At which strain along [1-100] under uniaxial stress does the product of resistivity and mean free path of Ti (P6/mmm) reach 14.72 ×10⁻¹⁶ Ω m², within 0.05 ×10⁻¹⁶ Ω m²? We answer this with PBEsol calculations in Quantum ESPRESSO 7.5. Only the settings -1, -0.5, 0, +0.5 and +1 % are available for runs.

Starting at +0.5 %, the result is 14.46 ×10⁻¹⁶ Ω m².
This falls short of the target. A run at +1 % is needed to see which way to go, and it yields 14.69 ×10⁻¹⁶ Ω m².
This meets the target of 14.72 ×10⁻¹⁶ Ω m² within tolerance, and the search ends after two runs in total.